This search looks for the pressure that brings the volume per atom of Cu6RhIr (P-6m2) to 12.10 Å³, to within 0.04 Å³, using MACE-MPA-0 in MACE 0.3.16. Because runs can only be performed at 0, 4, 8 and 12 GPa, the question comes down to choosing among these settings.

A first calculation at 0 GPa yields 12.65 Å³. So far the result is too high. Physics offers a guide here: pressure lowers the volume per atom. Following that hint, the next run uses 8 GPa and yields 12.10 Å³. That is within the tolerance, so the search ends there, after two runs.